### Searching crystals that contain carbon for a target maximum zone-centre phonon frequency without LO shift

We screened 10 crystals that contain carbon for a maximum zone-centre phonon frequency without LO shift of 927.33 cm⁻¹, within 60.00 cm⁻¹, by calculating one candidate at a time with rev-vdW-DF2 in VASP 6.6.1.

The bulk modulus of each candidate, known from earlier calculations, is listed below.

\begin{tabular}{lr}
\hline
candidate & bulk modulus (GPa) \\
\hline
Ta3AlC (Pm-3m) & 213.3 \\
ZrSiC2 (P-6m2) & 142.6 \\
GeSiC2 (P-6m2) & 84.7 \\
GePbC2 (P-6m2) & 60.1 \\
SiSnC2 (P-6m2) & 74.1 \\
TiSiC2 (P-6m2) & 163.0 \\
Au2C2SN2O (Pm) & 13.8 \\
Cu2C2SN2O (Pm) & 13.8 \\
AlBCO (P3m1) & 98.0 \\
Li2C2SN2O (Pm) & 21.6 \\
\hline
\end{tabular}

Earlier results for crystals that contain carbon showed that those with a higher bulk modulus mostly had a lower maximum zone-centre phonon frequency without LO shift. This trend guided the choice of candidates.

The search started with Au2C2SN2O and obtained 2224.07 cm⁻¹. As the result was too high, ZrSiC2 followed, with a higher bulk modulus of 142.6 GPa. It gave 768.46 cm⁻¹. As the result was too low, GeSiC2 followed, with a lower bulk modulus of 84.7 GPa. It gave 910.46 cm⁻¹. This crystal was accordingly the one sought, and no further candidates were examined after three runs.